The task is to find which of 8 films with (001) faces has an electron affinity of 3.8 eV, within 0.2 eV. The electron affinity is calculated for one candidate at a time with vdW-DF-cx in SIESTA. Geometries were taken from a prior relaxation with PBEsol.

For each candidate, the band gap from earlier calculations is given in the following table.

```
candidate     crystal structure    film  band gap (eV)
ZrTiO4(001)                P2_1  15.2 Å           2.64
La2O3(001)                P-3m1  12.1 Å           4.02
Al4GeO8(001)               C2/m  15.1 Å           1.94
ZrGeO4(001)              I4_1/a   7.9 Å           3.86
Ba2ZrO4(001)             I4/mmm  13.4 Å           2.91
HfO2(001)                  Pbca  15.1 Å           3.31
RbCl(001)             rock salt   6.5 Å           5.46
RhAsTe(001)               P2_13   6.2 Å           0.34
```

For films with (001) faces, earlier results indicate that the electron affinity is mostly smaller where the band gap is larger. This trend is used to select the next candidate.

1. The first candidate is ZrGeO4(001), with a calculated electron affinity of 3.5 eV.
2. Since the value falls short of the target, the search moves to a smaller band gap and takes HfO2(001) (3.31 eV). Its result is 3.8 eV.

This meets the target within the tolerance, and the crystal sought is thus identified.